The task is to find the share of O replaced by S at which AuHg3O2 (Pmma) has a volume per atom of 23.7 Å³, to within 0.2 Å³. The volume per atom is calculated with PBE+D3(BJ) in Quantum ESPRESSO. The available settings are 0, 25, 50, 75 and 100 %, and no other values can be run.

The search begins with a run at 50 %, which gives 21.5 Å³. This is too low, and a single run does not show which way to go, so a second run is made at 25 %. It gives 20.6 Å³. The last step went the wrong way, so the next run is at 100 %, on the other side. It gives 23.7 Å³. Since this value lies within the tolerance, no further run is needed.